The question here is which of 9 crystals that contain tin has a Young's modulus of 121.90 GPa, within 9.00 GPa. We calculate the Young's modulus for one candidate at a time, using LDA in the unnamed plane-wave code. Earlier calculations provide the volume per atom of every candidate, as summarized in the following table.

```json
[
  {"candidate": "Si2Sn3C", "structure": "I-4m2", "volume per atom (Å³)": 22.4},
  {"candidate": "Ti4Fe8Sn3C", "structure": "Pm-3m", "volume per atom (Å³)": 12.0},
  {"candidate": "Si7GeSnC7", "structure": "R3m", "volume per atom (Å³)": 11.9},
  {"candidate": "Si7Ge8Sn", "structure": "F-43m", "volume per atom (Å³)": 21.6},
  {"candidate": "Ge3Sn4C", "structure": "P-43m", "volume per atom (Å³)": 24.3},
  {"candidate": "NiAuSn8", "structure": "C222", "volume per atom (Å³)": 22.9},
  {"candidate": "Sn2Pb2Se3S", "structure": "I4/mmm", "volume per atom (Å³)": 26.0},
  {"candidate": "SiGe2SnO8", "structure": "C2/m", "volume per atom (Å³)": 9.4},
  {"candidate": "MgSnN2", "structure": "R3m", "volume per atom (Å³)": 13.7}
]
```

In crystals that contain tin, as earlier results show, the Young's modulus mostly decreases as the volume per atom becomes larger. This served as our guide in the search.

The first candidate is SiGe2SnO8, and its Young's modulus comes out as 354.29 GPa. Since the value is too high, the next choice is NiAuSn8, with a larger volume per atom of 22.9 Å³. Its result is 71.72 GPa. A straight-line estimate through the latest two results gives a volume per atom of about 20.5 Å³. Of the candidates not yet calculated, Si7Ge8Sn lies nearest, at 21.6 Å³, and yields 132.88 GPa. A linear estimate from the last two results gives a volume per atom of about 21.8 Å³. The closest remaining candidate is Si2Sn3C, at 22.4 Å³. It gives 107.02 GPa. After four runs, the search ends without a match. The results so far and the rule that guided the search both point to a wanted crystal with a volume per atom between 21.6 Å³ and 22.4 Å³, but none of the candidates not yet tried falls in that range. The closest result was that of Si7Ge8Sn, at 132.88 GPa.